Finding a crystal with a target basal-plane product of resistivity and mean free path among crystals that contain tellurium

I ask which of 8 crystals that contain tellurium has a basal-plane product of resistivity and mean free path of 16.374 ×10⁻¹⁶ Ω m², within 0.500 ×10⁻¹⁶ Ω m², and calculate the basal-plane product of resistivity and mean free path one candidate at a time with PBEsol in Quantum ESPRESSO.

The volume per atom of each candidate is known from earlier calculations and is listed in the table below.

```
candidate,structure,volume per atom (Å³)
LaTe,NiAs type,33.27
CoTe,NiAs type,16.96
PdTe,NiAs type,21.25
PdTe2,CdI2 type,24.00
Sc2TeSe,R-3m,21.95
NiTe,NiAs type,17.89
RhTe,NiAs type,19.60
ScTe,NiAs type,24.52
```

In earlier results for crystals that contain tellurium, candidates with a larger volume per atom mostly showed a larger basal-plane product of resistivity and mean free path. I choose the next candidate accordingly.

1. For the first candidate, NiTe, the calculation gives 9.613 ×10⁻¹⁶ Ω m².
2. Since the value is too low, the next candidate should have a larger volume per atom. I take PdTe (21.25 Å³), which yields 11.606 ×10⁻¹⁶ Ω m².
3. With the result below the target, I move to ScTe, whose volume per atom of 24.52 Å³ is larger. The calculation gives 21.751 ×10⁻¹⁶ Ω m².
4. Following a straight line through the last two results, the target should lie near a volume per atom of 22.79 Å³. The closest remaining candidate, Sc2TeSe at 21.95 Å³, gives 16.400 ×10⁻¹⁶ Ω m².

I therefore take this crystal as the one I was looking for, since its result meets the target within the tolerance. In total I made four runs.